At which pressure does the mean nearest-neighbour distance of MgZnPI (P3m1) reach 2.417 Å, within 0.003 Å? Calculations with PBEsol in VASP 6.6.1 answer this. Only the values 0, 2, 4 and 8 GPa can be sampled in the calculations.

We start at 0 GPa. The result is 2.441 Å. The last value was too high. It is known that pressure usually brings the atoms closer together. This points to 4 GPa as the next setting. The run gave 2.399 Å. A straight line through the last two runs reaches the target at about 2.3 GPa. The nearest available setting is 2 GPa, which gives 2.417 Å. This result lies close enough to the target of 2.417 Å. The search stops after three runs.